The electron affinity of films with (11-20) faces: a screening study

The search covers 12 films with (11-20) faces, with a target electron affinity of 3.381 eV and a tolerance of 0.090 eV. The electron affinity of one candidate at a time is calculated with r2SCAN in VASP. The calculations used structures previously relaxed with PBE.

Previously calculated values of band gap are as follows.

```
candidate          crystal structure    film  band gap (eV)
GeTe(11-20)                      R3m  10.6 Å          0.781
Al5As2P3(11-20)                  R3m   7.9 Å          1.597
Ga2AsP(11-20)                   P3m1   7.9 Å          1.828
In2AsP(11-20)                    R3m   6.4 Å          0.861
Cd3SeS2(11-20)                  P3m1   8.5 Å          1.947
Pb2PF(11-20)                    R-3m   8.3 Å          0.657
LiAlO2(11-20)                   R-3m   5.7 Å          4.202
AlBN2(11-20)                    P3m1   8.6 Å          3.114
YAl2InN4(11-20)                 P3m1   8.5 Å          1.647
PbSb2O6(11-20)                 P-31m  10.8 Å          2.717
MgZnO2(11-20)                    R3m   6.5 Å          2.485
Ca2Zn2SeS3(11-20)               P3m1   6.3 Å          2.885
```

As a guide, earlier data on films with (11-20) faces show that the electron affinity is mostly smaller for those whose band gap is larger.

The calculation for Ca2Zn2SeS3(11-20), chosen first, gives an electron affinity of 2.558 eV. The value lies below the target, so Cd3SeS2(11-20), whose band gap is smaller at 1.947 eV, is calculated next. It gives 4.228 eV. Linear estimation from the last two results places the target near a band gap of 2.423 eV. The closest remaining candidate is MgZnO2(11-20), at 2.485 eV, which gives 3.371 eV. This lies inside the tolerance, which identifies this crystal as the one sought.